## Crystals of space group Pmm2: selection by formation energy

Among 13 crystals of space group Pmm2, we look for one with a formation energy of −2.55 eV/atom ± 0.09 eV/atom. Candidates are calculated one by one with SevenNet-0 in SevenNet 0.13.0. From earlier calculations, the candidates have the following mean nearest-neighbour distances:

```
candidate	mean nearest-neighbour distance (Å)
ZrSnPb2O6	2.154
Al3BSb2As2	2.404
Pd7PtSi4	2.489
Sr2NbSbO6	2.076
Fe2CoNi	2.511
ZrNbPb2O6	2.120
CuPtMo2	2.653
In4SbN3	2.295
ZrRuPb2O6	2.099
Mg2Hg2Te3Se	2.756
Fe2Ni2PdPt3	2.588
CoNiSiGe	2.372
ZrNb3O8	1.964
```

Earlier results for crystals of space group Pmm2 show that those with a larger mean nearest-neighbour distance mostly have a higher formation energy. This guides the choice.

First candidate: CoNiSiGe, with −0.33 eV/atom. Too high, so next a crystal with a smaller mean nearest-neighbour distance: ZrNb3O8, at 1.964 Å. It gives −2.54 eV/atom. After two runs, ZrNb3O8 meets the target with −2.54 eV/atom.